# Screening crystals of three elements by longitudinal speed of sound

Which of 13 crystals of three elements has a longitudinal speed of sound of 7.9 km/s, within 0.2 km/s? We answer this by calculating the longitudinal speed of sound with SevenNet-l3i5 in SevenNet, one candidate after the other. To guide the choice, here is the mean atomic mass of every candidate, known before the search.

```
candidate           mean atomic mass (u)
GaInP2 (P3m1)                      61.62
Ba2AlAs (Amm2)                     94.14
AgGeF6 (P-1)                       36.81
ScInN2 (Pmm2)                      46.95
TaCrN2 (P-3m1)                     65.24
MgSb2O6 (P4_2/mnm)                 40.42
Sc5AlN6 (P31m)                     27.98
GdY2Fe9 (R3m)                      69.81
Y3TiO6 (R3)                        41.06
Si5SnC6 (P31m)                     27.60
GeSnN2 (R-3m)                      54.84
Ge2OF5 (C2/m)                      32.03
Zr4TiO10 (R-3m)                    38.18
```

Earlier results for crystals of three elements show that those with a higher mean atomic mass mostly have a lower longitudinal speed of sound. This guides which candidate to try next. The search begins with Y3TiO6, whose longitudinal speed of sound is 6.3 km/s. The result is below the target. We move to a crystal with a lower mean atomic mass, Si5SnC6 at 27.60 u, and obtain 9.4 km/s. A linear estimate based on the last two results points to a mean atomic mass of about 34.11 u. The nearest candidate still available is Ge2OF5, with 32.03 u. It gives 5.1 km/s. Drawing a straight line through the last two results, we expect the target near a mean atomic mass of 29.15 u. The closest remaining candidate is Sc5AlN6 at 27.98 u, which gives 7.8 km/s. Since this matches 7.9 km/s within the tolerance, the search ends with this crystal.